We want to find the biaxial strain in the (001) plane that brings the density of Al2In3As5 (Cm) to 5.02 g/cm³, give or take 0.01 g/cm³, using r2SCAN in VASP 6.6.1. Runs can be done at -1.5, -0.75, 0, +0.75 and +1.5 %, but not at any setting in between or beyond.

The first run, at +1.5 %, gives 4.85 g/cm³. So far the value is too low. Since stretching a crystal usually lowers its density, the next setting to try is 0 %, which gives 4.93 g/cm³. A straight line through the last two runs reaches the target at about -1.69 %. The nearest available setting is -1.5 %, which gives 5.02 g/cm³. That falls close enough to 5.02 g/cm³, and the search is done.